Using SevenNet with SevenNet-l3i5, 9 crystals of space group I4/mmm are screened one at a time for a formation energy of -0.9587 eV/atom, within 0.1000 eV/atom. From earlier calculations, the mean nearest-neighbour distance of each candidate is:

```
candidate,mean nearest-neighbour distance (Å)
RbCuO,2.19
Ti2Co,2.60
Ni3Cu,2.49
Ca2PbO4,2.13
Mg3Cd2O5,2.18
Co5Ni4,2.46
MgSc2O4,1.90
Sc2AlN3,2.09
Mg2SiO4,1.82
```

Among crystals of space group I4/mmm, a larger mean nearest-neighbour distance has mostly gone with a higher formation energy in earlier results, and the search uses this as a guide. Run 1: Ti2Co, with -0.3725 eV/atom. Too high. Moving to a smaller mean nearest-neighbour distance, the next candidate is Ni3Cu (2.49 Å), which gives 0.0325 eV/atom. Ni3Cu goes against the rule of thumb, showing that mean nearest-neighbour distance does not fully determine the result. Further candidates follow. With the result too high, the search moves to RbCuO, whose mean nearest-neighbour distance is 2.19 Å, a smaller value. It yields -0.9660 eV/atom. That matches the target of -0.9587 eV/atom, and the search ends after three runs.